This entry searches 8 crystals that contain boron for one whose density of states near the Fermi level is 0.21 states/eV per atom to within 0.02 states/eV per atom. Candidates are calculated one after another with SCAN, using GPAW. All structures were first relaxed with r2SCAN, and the properties were then calculated on those geometries.

What is known beforehand is the mean atomic mass of each candidate, as given below.

```json
[
  {"candidate": "LaB2 (I4/mmm)", "mean atomic mass (u)": 53.51},
  {"candidate": "ReB2 (P6_3/mmc)", "mean atomic mass (u)": 69.28},
  {"candidate": "ZrB2 (P6/mmm)", "mean atomic mass (u)": 37.61},
  {"candidate": "YB6 (Pm-3m)", "mean atomic mass (u)": 21.97},
  {"candidate": "Mo2BC (R-3m)", "mean atomic mass (u)": 53.68},
  {"candidate": "InBC (P6_3/mmc)", "mean atomic mass (u)": 45.88},
  {"candidate": "YRh3B (Pm-3m)", "mean atomic mass (u)": 81.69},
  {"candidate": "InBSbN (P3m1)", "mean atomic mass (u)": 65.35}
]
```

Earlier results for crystals that contain boron point to a tendency for the density of states near the Fermi level to be higher when the mean atomic mass is higher, and the search makes use of this.

1. The calculation for YRh3B, the first candidate, yields a density of states near the Fermi level of 0.66 states/eV per atom.
2. The value is too high, which points to a lower mean atomic mass. The next choice, ZrB2 at 37.61 u, yields 0.10 states/eV per atom.
3. Following a straight line through the last two results, the target should lie at a mean atomic mass of about 46.27 u. The nearest candidate still available is InBC, with 45.88 u, and it gives 0.22 states/eV per atom.

This meets the target of 0.21 states/eV per atom within the tolerance, so this crystal is the match, after three runs.